To find which of 11 crystals of space group I4/mmm that contain oxygen has a band gap within 0.100 eV of 3.185 eV, I calculated the candidates in turn with WC, using FLEUR MaX-R8.1. All structures had been relaxed with r2SCAN first, and I used them as they were.

The table below gives the mean atomic mass of each candidate, known before the search.

| candidate | mean atomic mass (u) |
|---|---|
| Ca4Bi2O | 84.90 |
| Bi2SeO2 | 105.79 |
| Ba2IrO4 | 75.84 |
| Ag4WO4 | 75.48 |
| Ba2ZrO4 | 61.41 |
| Ba2NbO4 | 61.65 |
| La2ScO2 | 70.95 |
| La2BiO2 | 103.76 |
| Ba3Zr2O7 | 58.87 |
| La2SbO2 | 86.32 |
| Ba3In2O6 | 67.06 |

For crystals of space group I4/mmm that contain oxygen, previous results suggest that a higher mean atomic mass tends to mean a smaller band gap, and I picked candidates accordingly.

1. I began with Ba3In2O6 and found a band gap of 0.917 eV.
2. That was too low. I tried Ba2ZrO4 next, with a mean atomic mass of 61.41 u, which is lower, and found 3.043 eV.
3. Too low. Next I took Ba3Zr2O7, whose mean atomic mass is lower (58.87 u), and got 3.147 eV.

So this is the crystal I was looking for, and I stopped after three runs.